For AlInAs2 (R3m), the biaxial strain in the (0001) plane is changed until the band gap comes to 0.290 eV, within 0.006 eV. Method: PW91. Program: SIESTA. Runs are available only at -1, 0, +1 and +2 %.

At 0 %, the first run gives 0.335 eV. The result is too high. One point does not give a direction. So the next run is at +1 %, giving 0.292 eV. That is close enough to 0.290 eV. Search done after two runs.